We search 13 crystals that contain selenium for a crystal whose band gap is 0.94 eV to within 0.05 eV. Each candidate is calculated separately with PW91, using Quantum ESPRESSO 7.5. Before these calculations, all structures were relaxed with a different method, PBE.

The mean atomic mass of each candidate is already known and is listed below.

```
candidate             mean atomic mass (u)
NbAu3Se2S2 (Cmm2)                      113
Al2CuAgSe2S2 (P1)                       56
CdPb4Se5 (I-4m2)                       134
Cd5TeSe2S2 (I-4m2)                      91
Te5Se (C2)                             119
Mg2Zn3SnSe3S3 (P31m)                    58
ZnSnSeS (P3m1)                          74
Zn5TeSe2S2 (I-4m2)                      68
Mg5TeSe2S2 (I-4m2)                      47
Cd5Hg5Se8S2 (Cm)                       113
ZnHgTeSe (P3m1)                        118
Zn5Cd5Se8S2 (Cm)                        79
Pb4Te2SeS (P2/m)                       149
```

Among crystals that contain selenium, a higher mean atomic mass has mostly gone with a smaller band gap in earlier results. This guides which candidate to try next.

We start with CdPb4Se5, which gives 0.78 eV. The result lies below the target, so we pick Te5Se, whose mean atomic mass of 119 u is lower. Its result is 0.29 eV. Contrary to the rule of thumb, Te5Se takes us away from the target. More than the mean atomic mass is at play, so the search continues. Because the last result is too low, the next choice is Zn5Cd5Se8S2, a crystal with a lower mean atomic mass (79 u). It gives 0.59 eV. The result is too low. Going to a lower mean atomic mass leads us to Al2CuAgSe2S2 (mean atomic mass 56 u), with a result of 1.16 eV. From a straight line through the two most recent results, the target corresponds to a mean atomic mass of about 65 u. The closest remaining crystal is Zn5TeSe2S2 (68 u), with a result of 0.97 eV. That is within the tolerance, so the search ends with this crystal.